We seek, among 8 crystals of three elements, a crystal whose band gap is 0.835 eV, to within 0.200 eV. Candidates are calculated one after another with PBE0 in VASP 6.6.1. The structures used here come from an earlier relaxation with PBEsol. The mean atomic mass of every candidate is already known. The table lists it.

```
candidate     structure  mean atomic mass (u)
ZrGeO4           P2_1/c                 37.98
MgHg4Se5          I-4m2                122.15
LiScS2             R-3m                 29.00
LuNiBi     half-Heusler                147.55
Al5InSb6           P3m1                 81.69
BaSrF4           P4/nmm                 50.16
Sc2AlN3            Immm                 26.49
HfSiC2              R3m                 57.65
```

Among crystals of three elements, a higher mean atomic mass has in earlier results mostly gone together with a smaller band gap. The search draws on this tendency.

For Sc2AlN3, the first candidate, the calculation yields 2.243 eV. This is too high, so a crystal with a higher mean atomic mass comes next. It is BaSrF4, with a mean atomic mass of 50.16 u, and it gives 9.550 eV. Against the rule of thumb, BaSrF4 lies further from the target than before. The mean atomic mass is therefore not the only influence. The search goes on. Since the value is too high, the next candidate should have a higher mean atomic mass. For LuNiBi (147.55 u), the result is 0.889 eV. This value is close enough to the target of 0.835 eV. The search among the crystals ends here.